### Search over pressure for a chosen density in SiS2 (P2_1/c)

Aim: find the pressure at which SiS2 (P2_1/c) has a density of 2.41 g/cm³, within 0.03 g/cm³. Calculations with rVV10 in the unnamed code. Runs can be set up at 0, 2, 4 and 8 GPa. Intermediate settings are not possible.

Starting at 0 GPa, the result is 2.21 g/cm³. The value is too low. Pressure raises the density, so the search moves to 4 GPa, which gives 2.52 g/cm³. From a linear estimate through the last two points, the target lies at about 2.6 GPa. The nearest setting available is 2 GPa, which gives 2.39 g/cm³. That meets the target 2.41 g/cm³ within tolerance. Search stopped after three runs.